# CaMg3Se4 (Cm): finding the pressure that gives the wanted density

This page records a search for the pressure that brings the density of CaMg3Se4 (Cm) to 3.62 g/cm³ (tolerance 0.02 g/cm³), using PBEsol in the unnamed plane-wave code. The only settings available for runs are 0, 1, 2 and 3 GPa.

I began with 2 GPa and got 3.57 g/cm³.

The result so far is too low. Since pressure raises the density, I moved to 3 GPa, which gives 3.63 g/cm³.

That is close enough to 3.62 g/cm³, so I ended the search here.